## Search over strain along [111] under uniaxial stress for a target density in RuSi (P2_13)

This record follows a search for the strain along [111] under uniaxial stress that brings the density of RuSi (P2_13) to 8.02 g/cm³, within 0.01 g/cm³. All runs used PBE in Quantum ESPRESSO 7.5. Calculations are available only at the following settings: -3, -1.5, 0, +1.5 and +3 %.

The search begins with a run at 0 %. The result is 8.09 g/cm³. We know that stretching a crystal usually lowers its density. With the value too high, the next run uses +1.5 % and gives 8.02 g/cm³. The result lies within the tolerance, and no further runs are needed.